The question was at which biaxial strain in the (10-10) plane the Fermi velocity of AuPd (R-3m) would reach 5.131 ×10⁵ m/s, within 0.007 ×10⁵ m/s, and we answered it with PBEsol calculations in VASP. Only the settings -1.5, -1, -0.5 and 0 % are admissible for the calculations.

To begin with we ran at 0 %, and the result was 5.171 ×10⁵ m/s.

That first run, at the outermost setting, gave a value that was too high. Nothing lay past it, so we went the other way to -1 %, and the result was 5.086 ×10⁵ m/s.

Joining the last two results with a straight line pointed to about -0.47 % for the target. The run at -0.5 %, the nearest available setting, gave 5.131 ×10⁵ m/s.

That was within the tolerance, so we stopped there.